Using r2SCAN+D3(BJ) in the unnamed code, I calculate the defect formation energy of 15 point defects in crystals that contain antimony one at a time until one reaches 4.962 eV within 0.100 eV. From earlier calculations I already have the maximum shift of a host atom for every candidate:

```
candidate     crystal structure                                                       defect  max. shift of a host atom (Å)
Bi2Sb2Te3Se3                R3m                   Se vacancy (site 2 of 3), cell of 29 atoms                           0.59
Sb8Te3                     R-3m                            Sb interstitial, cell of 34 atoms                           0.88
AlGa3In3Sb7                 R3m            In-on-Ga antisite (site 2 of 3), cell of 42 atoms                           0.16
Mg3Sb2                    P-3m1                   Mg vacancy (6-fold site), cell of 44 atoms                           0.10
Al4GaSbAs4                  R3m            Ga-on-Al antisite (site 3 of 4), cell of 40 atoms                           0.01
BiSb3Te6                     Cm                   Te vacancy (site 5 of 6), cell of 29 atoms                           0.59
Bi3SbTe6                    R3m                            Te interstitial, cell of 31 atoms                           1.12
InSb3Te6                    R3m                   Sb vacancy (site 3 of 3), cell of 29 atoms                           0.21
BiSb3Te5Se                  R3m            Sb-on-Te antisite (site 3 of 5), cell of 30 atoms                           0.18
Sb8Se3                     R-3m                   Sb vacancy (site 1 of 4), cell of 43 atoms                           0.54
Bi2Sb4Te9                    Cm                   Bi vacancy (site 2 of 2), cell of 29 atoms                           0.56
Sb6Te4Se4S                   Cm                   Sb vacancy (site 1 of 4), cell of 29 atoms                           0.58
Bi3Sb3Te5Se4                 Cm  Te-on-Se antisite (next to 1 Bi and 2 Sb), cell of 30 atoms                           0.05
KBi2SbO6                     R3                   Bi vacancy (site 1 of 2), cell of 39 atoms                           0.98
Sb2Se3                     Pnma                   Sb vacancy (6-fold site), cell of 39 atoms                           0.41
```

Earlier results for point defects in crystals that contain antimony show that those with a larger maximum shift of a host atom mostly have a higher defect formation energy. I use this to choose the next candidate.

1. The search begins with the Te-on-Se antisite in Bi3Sb3Te5Se4. Its defect formation energy is 0.170 eV.
2. Since this falls short, the next candidate should have a larger maximum shift of a host atom. I choose the Bi vacancy in KBi2SbO6, at 0.98 Å, and get 4.954 eV.

This crystal meets the target, and I end the search.